The band gap is to be calculated with MS2 in VASP, one crystal at a time, until one of 9 crystals of space group I4mm that contain oxygen is found with a value of 2.2 eV, within 0.1 eV. All calculations start from structures that were relaxed earlier with PBEsol. The mean atomic mass of each candidate is already known and is listed below.

| candidate | mean atomic mass (u) |
|---|---|
| BaTi2PbO6 | 53.63 |
| ZrSnPb2O6 | 72.03 |
| Sr3ScNbO7 | 42.73 |
| ZrTiSn2O6 | 47.25 |
| Sr3NbGaO7 | 44.79 |
| Ca4BiSbO | 72.44 |
| Ca4SbPO | 47.01 |
| TaSbO5 | 54.67 |
| Ca4SbAsO | 53.28 |

For crystals of space group I4mm that contain oxygen, earlier results suggest that the mean atomic mass and the band gap mostly rise together. Candidates with a higher mean atomic mass are therefore expected to have a larger band gap.

Starting with Ca4SbPO, the calculated band gap is 1.4 eV. The result lies below the target, which points to a higher mean atomic mass. The next candidate is TaSbO5, with 54.67 u, and it gives 2.3 eV. The deviation is within the tolerance. The crystal sought has therefore been found after two runs.